### Screening crystals that contain oxygen by effective electron mass

Which of 13 crystals that contain oxygen has an effective electron mass of 2.95 mₑ, within 0.05 mₑ? I worked through them one at a time with vdW-DF-C09 calculations in SIESTA. For each candidate, the minimum direct gap is known from earlier calculations and is shown below.

| candidate | minimum direct gap (eV) |
|---|---|
| CdTiO3 (I4/mcm) | 1.9 |
| BaSrTi2O6 (Pm) | 2.2 |
| Mg2HfTiO6 (Fm-3m) | 1.2 |
| Ti2GeO6 (C222) | 3.8 |
| Li6NbAsO8 (P2) | 3.0 |
| WMoO6 (Amm2) | 1.1 |
| HfTiPb2O6 (P4mm) | 1.9 |
| CdMoSiO6 (P312) | 2.0 |
| SnPbO2 (P4/nmm) | 1.6 |
| Sr2TiSnO6 (P4/mmm) | 2.4 |
| Ba2SrSn3O9 (Cmmm) | 0.6 |
| Li2VSbO6 (R-3) | 2.0 |
| NbInSi2O8 (I-4m2) | 3.1 |

In earlier results for crystals that contain oxygen, the ones with a larger minimum direct gap mostly had a larger effective electron mass, which is what I used here.

The first run, on Sr2TiSnO6, gives 0.64 mₑ. The value is too low, so NbInSi2O8 is tried next for its larger minimum direct gap of 3.1 eV. It gives 1.55 mₑ. To bring the value up, Ti2GeO6 is chosen for its larger minimum direct gap (3.8 eV). Result: 2.98 mₑ. That matches 2.95 mₑ, so this is the crystal I was after, found in three runs.